## Screening crystals that contain tin for a chosen band gap

Among 10 crystals that contain tin, we are looking for one with a band gap of 3.0 eV, within 0.1 eV. We compute the band gap for one crystal after another, using PBEsol in GPAW. From earlier calculations, we already know the mean nearest-neighbour distance of each candidate:

```
candidate             mean nearest-neighbour distance (Å)
MgAg2SnSe4 (I-4)                                    2.575
SiSnC2 (R3m)                                        1.951
SnSiO4 (Cc)                                         1.685
Li2MgSnSe4 (Pc)                                     2.533
Hf2SiSnO8 (P-1)                                     1.911
ZrSn3C4 (P-43m)                                     2.179
Cs2GeSnBr4Cl2 (Pmmm)                                2.955
SiGe5SnC5 (Pm)                                      1.932
Sn6Te2Se3S (C2/m)                                   2.954
Cd4Ge3SnAs8 (C2)                                    2.501
```

For crystals that contain tin, earlier results suggest that a larger mean nearest-neighbour distance mostly goes with a smaller band gap. That tells us which candidate to try.

First up is Cs2GeSnBr4Cl2, with a band gap of 0.0 eV.

As the result falls short of the target, Hf2SiSnO8, with a smaller mean nearest-neighbour distance of 1.911 Å, is calculated next and gives 3.0 eV.

This is the one, so we stop the search here.